The aim is to find the shear strain between [0001] and [1-100] at which the mean nearest-neighbour distance of InAs (wurtzite) reaches 2.6337 Å, within 0.0009 Å. Calculations with HSE06 in VASP answer this. The set of possible settings was limited to 0, +2.25, +4.5 and +6.75 %.

The first run, at 0 %, gives 2.6405 Å. Since the first setting lies at one end of the range, a result that is too high leaves only one side open. The search moves to +2.25 %. This run gives 2.6361 Å.

A straight line through the last two runs reaches the target at about +3.5 %. The nearest available setting is +4.5 %. It gives 2.6316 Å. Neither +2.25 % nor +4.5 % gives a result within the tolerance. Their results lie on opposite sides of the target of 2.6337 Å. The closest value is 2.6316 Å, from +4.5 %. Linear interpolation between them gives approximately +3.4 %.